Step by step: reaching a chosen longitudinal speed of sound in SiC (zinc blende) by changing the share of Si replaced by Ge

We want to find the share of Si replaced by Ge at which SiC (zinc blende) has a longitudinal speed of sound of 8.0 km/s, allowing 0.2 km/s either way. Each run is a calculation with PBE in VASP. Runs are available at 0, 25, 50, 75 and 100 % and at no other settings.

A first calculation at 75 % yields 8.7 km/s.
That is too high. With one run we cannot yet tell which way to go, so we try 50 % next and get 9.5 km/s.
A linear estimate from the last two runs points to about 97 %. The nearest setting available is 100 %, and there the result is 8.0 km/s.
This result is close enough to the target, so the search stops after three runs.